### Search over isotropic strain for a set shortest interatomic distance of TaC (rock salt)

The shortest interatomic distance of TaC (rock salt) should come to 2.212 Å (tolerance 0.004 Å). The isotropic strain is varied, and each setting is calculated with r2SCAN in the unnamed code. The available settings are -3.44, -1.01, -0.52, -0.18, 0, +0.6, +1.74, +2.12, +2.92, +4.74 and +5.07 %, and no others can be run.

Run 1, at 0 %, yields 2.231 Å.

Stretching the lattice lengthens the bonds. With the value too high, that points to −1.01 % as the next setting. Result: 2.209 Å.

Close enough to 2.212 Å. Stopped after two runs.

Between the runs, the exact value of 2.212 Å would be hit at roughly −0.872 %.